Searching films with (110) faces for a target electron affinity

This search goes through 8 films with (110) faces one at a time, calculating the electron affinity with PBE+D3(BJ) in SIESTA 5.4.2, until one reaches 4.210 eV within 0.100 eV.

From earlier calculations, the candidates have the following mean nearest-neighbour distances:

| candidate | crystal structure | film | mean nearest-neighbour distance (Å) |
|---|---|---|---|
| AlP(110) | zinc blende | 7.8 Å | 2.3508 |
| Li2O(110) | antifluorite | 11.5 Å | 1.9590 |
| KCl(110) | – | 8 Å, K at the surface | 3.2470 |
| InP(110) | zinc blende | 8.3 Å | 2.5581 |
| Rb2KCl3(110) | – | 8 Å, Rb at the surface | 3.3094 |
| Ba2AgSb(110) | Heusler | 11.8 Å | 3.4997 |
| KNa2Cl3(110) | – | 8 Å, Na at the surface | 3.0645 |
| CaGeN2(110) | I-42d | 3.8 Å | 1.9473 |

The choice is guided by earlier results for films with (110) faces: in these, a larger mean nearest-neighbour distance usually comes with a smaller electron affinity.

We began with KNa2Cl3(110), which gives 2.339 eV. The value is too low, so the next candidate, AlP(110), has a smaller mean nearest-neighbour distance (2.3508 Å). It yields 4.223 eV. This meets the target of 4.210 eV, so it is the crystal in question.